**Crystals that contain oxygen screened for a target refractive index at 589 nm with excitons**

We seek, among 14 crystals that contain oxygen, a crystal with a refractive index at 589 nm with excitons of 1.737. A deviation of 0.030 is accepted. Each candidate is calculated separately with HSE06+BSE, using VASP 6.6.1. A prior relaxation with HSE06 provided the crystal structures.

We already know the mean atomic mass of all candidates. It is listed below.

```
candidate                  mean atomic mass (u)
SnSiO4 (I-4)                              35.13
K3SbO4 (P-43n)                            37.88
SrZnO2 (Cmcm)                             46.25
Li2CO3 (P6_3/mcm)                         12.31
BaZrO3 (cubic perovskite)                 55.31
YAsO3 (R3m)                               42.36
Lu2ScAlO6 (C2/m)                          51.79
ScVO4 (I4_1/amd)                          26.65
YGaO3 (cubic perovskite)                  41.33
KLi7O4 (P-43m)                            12.64
SrCaO2 (R-3m)                             39.92
CaHf2PbO6 (Imm2)                          70.03
SiGeO4 (I-4)                              27.45
SnO2 (Fd-3m)                              50.24
```

Earlier results for crystals that contain oxygen show a pattern. Those with a higher mean atomic mass mostly have a higher refractive index at 589 nm with excitons. This guides the choice of candidates.

The first candidate is KLi7O4. Its refractive index at 589 nm with excitons comes out as 1.822. Too high. We move to a lower mean atomic mass and select Li2CO3, with 12.31 u. There the value is 1.723. This crystal meets the requirement, and the search ends.